We look for a crystal with an ionisation energy of 5.195 eV, within 0.100 eV, among 15 films that contain aluminium. Candidates are calculated one at a time with RPBE, using SIESTA. Structural relaxation was done in advance with PBEsol, and these calculations start from the relaxed structures.

For each candidate, the band gap has been calculated before. These values are collected in the table below.

| candidate | crystal structure | film | band gap (eV) |
|---|---|---|---|
| AlInO3(010) | Cc | 6.1 Å | 2.17 |
| Sc2AlN3(010) | C2/c | 9.3 Å | 0.83 |
| AlN(110) | zinc blende | 9.3 Å | 2.77 |
| AlIn3P4(11-20) | P3m1 | 10.2 Å | 1.62 |
| Al5AsP2N2(11-20) | R3m | 5.4 Å | 0.55 |
| Al2O3(10-11) | R-3c | 7.9 Å | 3.80 |
| LiAlO2(001) | P4_12_12 | 11.0 Å | 4.02 |
| AlInSbP(11-20) | R3m | 8.4 Å | 0.96 |
| AlIn2Cu3O6(100) | C2/m | 15.2 Å | 0.48 |
| AlGa3In2As6(10-10) | P31m | 6.1 Å | 0.89 |
| Li2AlAuAs2(11-20) | R3m | 4.3 Å | 1.87 |
| Y2AlInN4(11-20) | P3m1 | 3.6 Å | 1.77 |
| AlIn2AsP2(11-20) | P3m1 | 6.1 Å | 0.61 |
| AlGaO3(11-20) | R3c | 9.8 Å | 2.35 |
| Al3As2P(100) | I-4m2 | 4.0 Å | 2.01 |

The selection is guided by a trend seen in earlier results for films that contain aluminium: a larger band gap mostly comes with a higher ionisation energy. The first candidate is AlIn2Cu3O6(100), and its ionisation energy comes out at 4.719 eV. This is too low, so the next candidate has a larger band gap: AlInSbP(11-20), whose band gap is 0.96 eV. It gives 4.694 eV. Against expectation, AlInSbP(11-20) lies further from the target. The band gap alone does not decide the outcome, so the search goes on. Since the value is too low, the next choice is AlIn3P4(11-20), with a larger band gap of 1.62 eV. The result is 5.162 eV. With this result, the search for a crystal near 5.195 eV is complete.